Candidates: 11 crystals of space group P-6m2. Wanted: a Fermi velocity of 4.3 ×10⁵ m/s, allowing 0.2 ×10⁵ m/s. Each is calculated in turn with optB88-vdW in VASP.

Earlier calculations already give the volume per atom of every candidate. Listed below.

```
candidate	volume per atom (Å³)
NbCrN2	9.796
VMoN2	9.446
Au3Pt	17.389
NbVC2	12.050
Pd3Pt	15.440
BSbN2	12.544
Zn3Pt	15.171
Ti2CN	11.627
V2CN	10.356
NbMoN2	10.669
HfNbN2	11.533
```

Past results for crystals of space group P-6m2: where the volume per atom is larger, the Fermi velocity is mostly higher too. Choosing candidates on that basis.

Began with NbCrN2 and got 2.1 ×10⁵ m/s. Result below target. Next candidate BSbN2, whose volume per atom of 12.544 Å³ is larger. It gives 4.6 ×10⁵ m/s. Linear estimate from the last two results: target near a volume per atom of 12.214 Å³. Closest remaining candidate is NbVC2 (12.050 Å³). Result: 4.2 ×10⁵ m/s. This crystal meets the target of 4.3 ×10⁵ m/s. Search ended after three runs.